One candidate at a time, PBE calculations in VASP give the volume per atom of 11 crystals of two elements, until one reaches 20.48 Å³ within 1.00 Å³. The candidates and their known mean atomic masses are as follows.

| candidate | structure | mean atomic mass (u) |
|---|---|---|
| Cd3Te2 | P-4m2 | 118.5 |
| YSe2 | Immm | 82.3 |
| Ga2S | Pnnm | 57.2 |
| InSe | R-3m | 96.9 |
| CuSn2 | P-6m2 | 100.3 |
| ZnO | I-43m | 40.7 |
| Tl2Se | P4/mmm | 162.6 |
| Cs2Ta | P6/mmm | 148.9 |
| Li3H2 | Cmc2_1 | 4.6 |
| B3P | I4/mmm | 15.9 |
| Mg2Co | P6/mmm | 35.8 |

Within crystals of two elements, earlier results link a higher mean atomic mass to a larger volume per atom in most cases. This points the search to the next candidate.

First comes Tl2Se, whose volume per atom is 38.68 Å³.

The result is above the target. We turn to YSe2, whose mean atomic mass is lower at 82.3 u, and obtain 25.95 Å³.

The last two results, joined by a straight line, reach the target at a mean atomic mass of about 47.8 u. Next comes ZnO, the closest left at 40.7 u, which gives 15.51 Å³.

Based on a straight line through the last two values, the target lies at a mean atomic mass of approximately 60.5 u. The closest candidate not yet calculated is Ga2S, at 57.2 u, and its result is 22.54 Å³.

No crystal meeting the condition was found in four runs. Taken together with the guiding rule, the results narrow the wanted mean atomic mass to the interval between 40.7 u and 57.2 u. The untried candidates all lie outside it, so the search ends. The closest value obtained was 22.54 Å³, for Ga2S.